Target: volume per atom of HfSnO4 (I4_1/a) at 10.808 Å³ ± 0.030 Å³. Variable: pressure. Method PBEsol, program GPAW. Runs are available only at 0, 4, 8 and 12 GPa.

The first calculation, at 0 GPa, gives 11.234 Å³.

Value so far is too high. Since pressure lowers the volume per atom, the next setting is 8 GPa, which gives 10.824 Å³.

The result is close enough to 10.808 Å³. Search ends.